## Finding the biaxial strain in the (001) plane that gives Li9BiSb2 (Immm) a target density

At which biaxial strain in the (001) plane does the density of Li9BiSb2 (Immm) come to 4.127 g/cm³, within 0.010 g/cm³? Calculations with PBEsol in the unnamed code answer the question. The data set contains runs at -1.5, -0.75, 0, +0.75 and +1.5 % only.

A first run at 0 % returns 4.072 g/cm³.

So far the result is too low. Because stretching a crystal usually lowers its density, the next run uses -0.75 % and obtains 4.129 g/cm³.

The target, 4.127 g/cm³, is reached within the tolerance, and the search stops.